The task is to identify which of 14 crystals of space group I-42d has a mean nearest-neighbour distance within 0.030 Å of 2.132 Å, calculating the mean nearest-neighbour distance with LDA in Quantum ESPRESSO for one candidate at a time.

The mean atomic mass of each candidate is already known and listed below.

```
candidate  mean atomic mass (u)
CuBSe2                    58.07
GaAlN2                    31.18
TiAlN2                    25.72
Ga2AsP                    61.34
MgGeP2                    39.72
GaAgTe2                  108.20
Mg2TeSe                   63.80
In2AsP                    83.88
GeO2                      34.88
LiPN2                     16.48
NaPN2                     20.49
CdGeP2                    61.75
SiS2                      30.74
AlAgO2                    41.71
```

Among crystals of space group I-42d, a higher mean atomic mass has mostly gone with a larger mean nearest-neighbour distance in earlier results, and the search uses this as a guide.

The search begins with Ga2AsP, which gives 2.361 Å.

The result exceeds the target. Moving to a lower mean atomic mass, we take AlAgO2 (41.71 u), which gives 1.896 Å.

Joining the last two results by a straight line gives a mean atomic mass of roughly 51.67 u. Among those left, CuBSe2 is nearest at 58.07 u. It yields 2.132 Å.

This crystal meets the target of 2.132 Å, and the search stops here.